Which of 12 crystals of four elements has a minimum direct gap of 3.446 eV, within 0.100 eV? To answer this, candidates are calculated one after another with PBEsol in ABINIT 10.8.3. For each candidate, the formation energy was already available from earlier calculations:

| candidate | structure | formation energy (eV/atom) |
|---|---|---|
| Li2NbSbO6 | R-3 | -2.15 |
| Mg2HfTiO6 | I4/m | -2.86 |
| Al4TeSeS2 | Pm | -0.58 |
| HfSi2GeO8 | Cmm2 | -2.61 |
| Mg4SiSnO8 | F-43m | -2.53 |
| BaCaZr2O6 | Pm | -3.31 |
| Al2Ga2SbAs3 | Amm2 | -0.28 |
| TiSi2SnO8 | P3 | -2.47 |
| Cd2MoSiO7 | Cm | -1.92 |
| ZnCdSeS | R3m | -0.61 |
| Lu2AsPO8 | I-4m2 | -2.74 |
| HfZn2SnO6 | R3 | -2.14 |

For crystals of four elements, earlier results show that a higher formation energy mostly goes with a smaller minimum direct gap, and the choice of candidates followed this trend.

The first calculation, for Cd2MoSiO7, gives 2.410 eV.

Because this is too low, we move to a lower formation energy and calculate Mg2HfTiO6, whose formation energy is -2.86 eV/atom. This gives 2.623 eV.

Too low, so a crystal with a lower formation energy is tried: BaCaZr2O6, at -3.31 eV/atom, which gives 3.407 eV.

This crystal meets the target within the tolerance, which ended the search after three runs.